# Finding the strain along [0001] under uniaxial stress that gives AlAs (wurtzite) a desired density

At which strain along [0001] under uniaxial stress does the density of AlAs (wurtzite) come to 3.88 g/cm³, within 0.01 g/cm³? We settle this by calculations with GFN1-xTB in tblite. Calculations are available only at the following settings: -2, -1, 0, +1 and +2 %.

At 0 %, the first run gives 3.90 g/cm³. With the result too high, we can rely on a simple physical fact: stretching a crystal usually lowers its density. The setting that this suggests next is +2 %, and it gives 3.86 g/cm³. The last two runs, joined by a straight line, suggest about +1.0 %. We therefore try +1 %, the nearest available setting, which gives 3.88 g/cm³. With that, the target is met within the tolerance, and the search ends.